We want to find, among 12 crystals that contain indium, one with an effective electron mass of 0.06 mₑ (within 0.01 mₑ). Each candidate is calculated in turn using PBEsol in VASP. The minimum direct gap values below come from earlier calculations, one for each candidate.

| candidate | structure | minimum direct gap (eV) |
|---|---|---|
| Cs3RbLi2In2I12 | R3m | 0.99 |
| NaIn5S8 | F-43m | 0.41 |
| ScAlInN3 | P2_1 | 2.65 |
| GaInB2N4 | Amm2 | 1.81 |
| MgInS2I | P2/m | 1.33 |
| LiInPI | R3m | 1.01 |
| RbInTe2 | I4/mcm | 1.30 |
| Ga4InN5 | I-4m2 | 0.99 |
| AlIn2SbP2 | Imm2 | 0.30 |
| AlInSe3 | Cm | 1.09 |
| ScAlIn2O6 | R-3 | 2.42 |
| Sc3InO6 | Pc | 3.74 |

Among crystals that contain indium, the earlier results show a trend: a larger minimum direct gap mostly comes with a larger effective electron mass. This tells us where to look. The first candidate is LiInPI, with an effective electron mass of 0.40 mₑ. Too high, so the next choice is AlIn2SbP2, whose minimum direct gap is smaller at 0.30 eV. The result is 0.06 mₑ. That is within tolerance, so this crystal is the answer to the search.